## A crystal with a chosen substitution energy among phosphorus-doped crystals

Finding which of the 15 phosphorus-doped crystals has a substitution energy of 2.0 eV, within 0.2 eV, meant calculating the candidates one after the other, which I did with PBEsol in VASP.

The following table gives the change in volume per atom of all the candidates, as found in earlier calculations.

| candidate | crystal structure | defect | change in volume (%) |
|---|---|---|---|
| Cd3TeSeS | P3m1 | P-doped, cell of 24 atoms | -3.07 |
| Si2Ge | P-3m1 | P-doped, +1% biaxial strain in the (0001) plane, cell of 24 atoms | -1.44 |
| Cu2GeSe2S | Cmc2_1 | P-doped, cell of 36 atoms | -0.30 |
| Y3Si2I | P-3m1 | P-doped, cell of 24 atoms | -0.63 |
| Ca4BiAs | I4mm | P-doped, cell of 30 atoms | -0.56 |
| Si4GeC3 | Pmm2 | P-doped, cell of 32 atoms | 3.38 |
| Ta2NbC3 | P-3m1 | P-doped, cell of 24 atoms | 3.70 |
| Al2SiO5 | Pnma | P-doped, cell of 32 atoms | 4.86 |
| ZrTi4N5 | I4/m | P-doped, cell of 30 atoms | 3.88 |
| Ca4In4SbAs3 | R3m | P-doped, cell of 48 atoms | -1.25 |
| Bi2Se | I4_1/amd | P-doped, cell of 24 atoms | -0.86 |
| MgCd2S3 | P3m1 | P-doped, cell of 24 atoms | 0.70 |
| TiW3C2N2 | P3m1 | P-doped, cell of 32 atoms | 2.69 |
| Si | diamond | P-doped, cell of 32 atoms | -0.88 |
| SnPb3Te3Se | P4/mmm | P-doped, cell of 32 atoms | -1.18 |

Since earlier results for phosphorus-doped crystals show that a larger change in volume per atom mostly comes with a higher substitution energy, I let this guide the choice. I started with P-doped Y3Si2I, whose substitution energy came out at -2.2 eV. To bring the value up, the next candidate needed a larger change in volume per atom, so I took P-doped ZrTi4N5 (3.88 %), which gave 3.7 eV. The last two results, joined by a straight line, point to a change in volume per atom of about 2.58 %. Among the remaining crystals P-doped TiW3C2N2 is closest, with 2.69 %, and it gave 2.0 eV. That makes this crystal the one being looked for, and the search stops here.